We searched for the biaxial strain in the (001) plane that gave CdPbTe2 (C2/m) a density of 8.020 g/cm³, within 0.006 g/cm³. The calculations used PBEsol in VASP 6.6.1. Runs were possible only at -1.5, -1, -0.5 and 0 %.

A first run at -0.5 % came out at 7.977 g/cm³. Stretching a crystal usually lowers its density. The value so far was too low, so this fixed the side to search. We ran -1.5 % and obtained 8.057 g/cm³. Fitting a straight line to the last two points gave about -1.04 %. At -1 %, the nearest available setting, the value was 8.016 g/cm³. The result was close enough to the target of 8.020 g/cm³. The search ended after three runs.